Task: among 10 films that contain phosphorus, find one with an electron affinity of 2.948 eV (tolerance 0.030 eV). Method: HSE06@PBE, in GPAW, one candidate per run. All structures were first relaxed with PBEsol. Earlier calculations give the following values of band gap for the candidates.

```
candidate	crystal structure	film	band gap (eV)
Ga2AsP(11-20)	R3m	3.9 Å	2.383
GaAlP2(110)	I-42d	3.9 Å	2.812
BiPO4(001)	Cmcm	10.8 Å	5.411
AlGa5P6(010)	Cm	11.5 Å	1.763
ZnPbPF(100)	P4/nmm	5.9 Å	1.371
Al2InAsP2(11-20)	P3m1	4.0 Å	2.739
AlGaInP3(11-20)	P3m1	7.9 Å	2.015
Al4GaP5(100)	Imm2	7.7 Å	2.111
AlGaSbP(11-20)	R3m	4.1 Å	2.315
Al2InP3(100)	I-4m2	4.0 Å	2.613
```

Trend for films that contain phosphorus from earlier results: larger band gap, mostly smaller electron affinity. The candidates are chosen accordingly.

For GaAlP2(110), the first candidate, the electron affinity is 3.474 eV. Above the target, so the choice moves to a larger band gap. BiPO4(001) (5.411 eV) gives 2.947 eV. This meets the target of 2.948 eV, so the search ends with this crystal.